# Which of the crystals that contain chlorine has the wanted elastic constant C33

Goal: an elastic constant C33 of 24.9 GPa, within 2.0 GPa, among 10 crystals that contain chlorine. The elastic constant C33 comes from PET-OMAD-S calculations in UPET 0.3.1, one candidate at a time.

Below, the candidates are listed with their volume per atom, taken from earlier calculations.

```
candidate,structure,volume per atom (Å³)
Ba2SbCl,R-3m,38.596
Li4AgCl5,R-3m,17.103
BeCl2,P3_121,20.552
SrClF,P4/nmm,19.221
Cs2InAuCl6,P4/mmm,28.386
Hg2Ge2N3Cl3,R3,16.953
Ca6BiPCl6,P4/mmm,27.642
RbLaCl4,R-3m,31.026
Ca2SbCl,P3m1,32.798
Sr2H2BrCl,P4mm,19.882
```

The choice is guided by earlier results for crystals that contain chlorine. In these, crystals with a larger volume per atom mostly have a lower elastic constant C33. The first candidate is Ca6BiPCl6, and its elastic constant C33 comes out as 89.0 GPa. Too high, so I pick Ca2SbCl, whose volume per atom is larger at 32.798 Å³. Its result is 49.9 GPa. A straight line through the last two results puts the target at a volume per atom of about 36.095 Å³. Of those left, Ba2SbCl comes nearest (38.596 Å³). It gives 24.7 GPa. The search is complete after three runs, since this crystal is the one that was looked for.